# Setting the volume per atom of Ca2FeSbO6 (P2_1/m) by adjusting the pressure

At which pressure does Ca2FeSbO6 (P2_1/m) attain a volume per atom of 11.979 Å³ within 0.020 Å³? I address this question with PBE in VASP 6.6.1. Only the settings 0, 1.5, 3 and 4.5 GPa could be computed, so the answer has to be chosen from among them.

At 0 GPa, the first calculation yields 12.120 Å³. At this point my result was too high. It is known that pressure lowers the volume per atom, so the next setting I chose was 3 GPa, and it yielded 11.848 Å³. The last two runs, joined by a straight line, put the target at roughly 1.6 GPa. At 1.5 GPa, the nearest available setting, I find 11.979 Å³. The result agrees with 11.979 Å³ within the tolerance, which concluded the search. In total I made three runs.